The aim is to find the biaxial strain in the (100) plane that brings the onset of strong absorption of Mg2SiSnAs4 (I-4) to 1.818 eV, within 0.002 eV. This is done by a sequence of calculations with PBEsol in VASP. The settings open to calculation are restricted to -2, -1, 0, +1 and +2 %.

The first run, at +1 %, gives 1.765 eV. This value is too low. Since a single run does not show in which direction to proceed, a second run is made at -1 %. It gives 1.818 eV. This value lies within the tolerance of the target, so the search is concluded after two runs.